The task is to find the pressure at which ReW2MoTe8 (Pm) has a lattice parameter c of 13.21 Å, within 0.04 Å. Each trial is a PBE+D3(BJ) calculation in VASP. Only the settings 0, 2, 4 and 6 GPa can be computed. Intermediate values are not available.

The opening run is made at 0 GPa, and it returns 13.66 Å.

Our value is too high at this stage. Since pressure usually shortens the lattice parameters, the next setting to try is 2 GPa, and it gives 13.22 Å. The value is now close enough to 13.21 Å, and no further runs are needed.